**Biaxial strain in the (0001) plane as a control on the Fermi velocity of ZrHfCN (R3m)**

At which biaxial strain in the (0001) plane does the Fermi velocity of ZrHfCN (R3m) come to 8.565 ×10⁵ m/s, within 0.004 ×10⁵ m/s? Calculations with PBEsol in VASP 6.6.1 are used to answer this. Runs are possible at -2.4, -1.6, -0.8 and 0 % only, so the answer has to be one of these settings.

The search begins at 0 %, with a result of 8.575 ×10⁵ m/s. Starting at the edge of the range produced a result that was too high. The search therefore continues on the one remaining side with −1.6 %, for which the calculation gives 8.517 ×10⁵ m/s. Next comes −0.8 %, lying between −1.6 % and 0 %, whose results enclose the target. It gives 8.566 ×10⁵ m/s. Here the target of 8.565 ×10⁵ m/s is met within the tolerance, after three runs in total. Interpolation between the runs puts the setting for exactly 8.565 ×10⁵ m/s at about −0.816 %.